### Crystals of space group R-3: screening for a target maximum zone-centre phonon frequency without LO shift

Among 9 crystals of space group R-3, a crystal with a maximum zone-centre phonon frequency without LO shift of 668.3 cm⁻¹ is sought, within a tolerance of 6.0 cm⁻¹. Each candidate is calculated in turn, with r2SCAN in the unnamed code.

The table below lists the volume per atom of the candidates, taken from previous calculations.

<table>
<tr><th>candidate</th><th>volume per atom (Å³)</th></tr>
<tr><td>LiNbO3</td><td>11.1</td></tr>
<tr><td>KNbO3</td><td>15.2</td></tr>
<tr><td>RbBiF6</td><td>16.7</td></tr>
<tr><td>BaTiO3</td><td>14.4</td></tr>
<tr><td>La2ZnSiO6</td><td>11.3</td></tr>
<tr><td>MgHfF6</td><td>15.7</td></tr>
<tr><td>MgSnB2O6</td><td>9.6</td></tr>
<tr><td>NaNbO3</td><td>12.8</td></tr>
<tr><td>CrFeO3</td><td>9.8</td></tr>
</table>

In earlier work on crystals of space group R-3, crystals with a larger volume per atom have mostly shown a lower maximum zone-centre phonon frequency without LO shift. The next candidate is chosen with this in mind. For BaTiO3, the first candidate, the calculation gave 692.0 cm⁻¹. As the value is too high, the search moved to a larger volume per atom, choosing MgHfF6 (15.7 Å³). The calculation gave 668.1 cm⁻¹. The result matches the target of 668.3 cm⁻¹, so this is the crystal that was looked for. The search took two runs.